## Pressure needed for a target minimum direct gap in H2SeC6S2I2 (P-1)

H2SeC6S2I2 (P-1): vary pressure until the minimum direct gap is 3.677 eV (tolerance 0.008 eV). Calculated with ωB97X using VASP. Geometry from a prior relaxation with r2SCAN+rVV10. Runs are available only at 0, 2, 4, 6 and 8 GPa.

First run at 8 GPa gives 3.701 eV.

Result of the first run is above the target. That run already sat at the limit of the range, so the search can only move one way. 4 GPa gives 3.675 eV. That meets the tolerance. No further runs needed.